**Crystals with the cubic perovskite structure that contain bromine: screening for a target density**

Target for this search: a density of 3.83 g/cm³, within 0.04 g/cm³, among 8 crystals with the cubic perovskite structure that contain bromine. The candidates are calculated one by one with PBEsol in the unnamed plane-wave code. The mean atomic mass of each candidate, known beforehand, is given in the table below.

```
candidate  mean atomic mass (u)
CsPbBr3                     116
NaCoBr3                      64
CsCaBr3                      83
CsGeBr3                      89
TlZnBr3                     102
CsSnBr3                      98
KMnBr3                       67
NaHgBr3                      93
```

Previous results for crystals with the cubic perovskite structure that contain bromine point to a common tendency, namely that a higher mean atomic mass mostly accompanies a higher density. This informs the choice.

The search began with CsGeBr3. Its density came out as 4.51 g/cm³.

As the value is too high, the search moved to a lower mean atomic mass, choosing KMnBr3 (67 u). The calculation gave 3.82 g/cm³.

This identifies the crystal in question, and no further candidates were examined.